Question: which of 9 crystals of space group Pm reaches a volume per atom of 15.263 Å³, within 0.700 Å³? I compute candidates one by one using PBEsol in the unnamed code. The mean atomic mass is already known for each candidate, as listed below.

| candidate | mean atomic mass (u) |
|---|---|
| Pb2TeS | 143.5 |
| NiPd2PtGe4 | 94.6 |
| MnFeCoNi6Pd3 | 70.1 |
| Sn2TeS | 99.3 |
| Ni3PdSi2Ge2 | 60.5 |
| Mg2SiSnN4 | 31.4 |
| Ge2TeS | 76.2 |
| Hf3Ti4TaSi8 | 70.8 |
| Mn3CoB4 | 33.4 |

Earlier results for crystals of space group Pm show that those with a higher mean atomic mass mostly have a larger volume per atom. I use this to guide the choice. My first run is for Sn2TeS. The volume per atom is 29.110 Å³. That is too high, so I turn to a crystal with a lower mean atomic mass: Mn3CoB4, at 33.4 u. It gives 7.939 Å³. Drawing a straight line through the last two points, I expect the target at a mean atomic mass of roughly 56.2 u. I pick Ni3PdSi2Ge2 (60.5 u) and get 13.176 Å³. The linear estimate from the last two runs is a mean atomic mass near 71.3 u. The closest remaining candidate is Hf3Ti4TaSi8, at 70.8 u. It gives 15.379 Å³. Hf3Ti4TaSi8 meets the target with 15.379 Å³, after four runs.